Objective: the biaxial strain in the (0001) plane at which YAlO3 (R32) has a volume per atom of 11.55 Å³, to within 0.02 Å³. Method: PBEsol as implemented in GPAW. Calculations are available only at the following settings: -2, -1, 0, +1 and +2 %.

The first setting, +1 %, yields 11.43 Å³.

The result so far is too low. Given that stretching a crystal usually gives it more volume, +2 % is chosen next and yields 11.54 Å³. The target of 11.55 Å³ is thus reached within tolerance after two runs.